We want to find the strain along [110] under uniaxial stress at which SrHfO3 (I4/mcm) has a volume per atom of 13.30 Å³, to within 0.01 Å³. The calculations are done with SCAN+rVV10 in VASP. In this protocol, the allowed settings are fixed to -1.5, -0.75, 0, +0.75 and +1.5 %. Intermediate settings cannot be run.

The starting point is 0 %, with a result of 13.41 Å³. Known from physics: stretching a crystal usually gives it more volume. With the current value too high, the search moves to -1.5 % and obtains 13.28 Å³.

The target lies between the results at -1.5 % and 0 %, so we try -0.75 %, which lies between them. It gives 13.34 Å³. Since -1.5 % and -0.75 % are adjacent settings and their results lie on opposite sides of the target of 13.30 Å³, the search cannot go further. Neither is close enough. Of the two, -1.5 % comes nearer, giving 13.28 Å³. Drawing a straight line between the two results, the target would lie at about -1.25 %.

The following table summarises the runs in the sequence in which they were performed.

```
strain (%)	volume per atom (Å³)
0	13.41
-1.5	13.28
-0.75	13.34
```